This entry searches 11 crystals of space group C2 for a band gap of 0.4 eV, within 0.1 eV. Each candidate is calculated in turn with r2SCAN+D3(BJ) in GPAW. r2SCAN was used for the preceding structure relaxation. Known values of mean atomic mass for the candidates:

| candidate | mean atomic mass (u) |
|---|---|
| In5As2P3 | 81.7 |
| In3As2P | 87.5 |
| GaIn3Cd2S8 | 64.0 |
| Si2GeSnO8 | 31.3 |
| Si2GePbO8 | 38.7 |
| Ga3InCd2S8 | 57.5 |
| Al5As2P3 | 37.8 |
| Ga5As2P3 | 59.1 |
| LaLuSi2O7 | 43.8 |
| Mg3Zn3Al4N8 | 27.2 |
| B5As2P3 | 29.7 |

Within crystals of space group C2, the band gap is mostly smaller where the mean atomic mass is higher. Earlier results show this trend. It guides which candidate comes next.

1. The first run is for Mg3Zn3Al4N8. Its band gap is 2.4 eV.
2. Too high. Ga3InCd2S8 is chosen next for its higher mean atomic mass of 57.5 u. The result is 1.5 eV.
3. The result is above the target. The next candidate should have a higher mean atomic mass. In5As2P3, at 81.7 u, gives 0.6 eV.
4. A linear estimate from the last two results gives a mean atomic mass of about 87.1 u. The closest remaining candidate is In3As2P, at 87.5 u. The result is 0.4 eV.

The crystal meets the target. No further candidates are needed.